For KLaTiO4 (P4/nmm), we look for the pressure at which the lattice parameter a equals 3.7765 Å within a tolerance of 0.0030 Å. The answer is found by running PBEsol calculations in VASP at several settings. The settings available for runs are 0, 2.5, 5 and 7.5 GPa, and each run uses exactly one of them.

The search begins at 2.5 GPa, where the result is 3.7957 Å. The result up to here was too high. Given that pressure usually shortens the lattice parameters, the appropriate next setting was 7.5 GPa, and it gave 3.7552 Å. A linear estimate from the last two runs places the target near 4.9 GPa, so the next run is made at the nearest available setting, 5 GPa. It yields 3.7747 Å. The result falls within the tolerance around the target 3.7765 Å, which ended the search after three runs.

All of the runs discussed so far are collected in the following table, in the order in which they were made.

```
pressure (GPa)   a (Å)
2.5             3.7957
7.5             3.7552
5               3.7747
```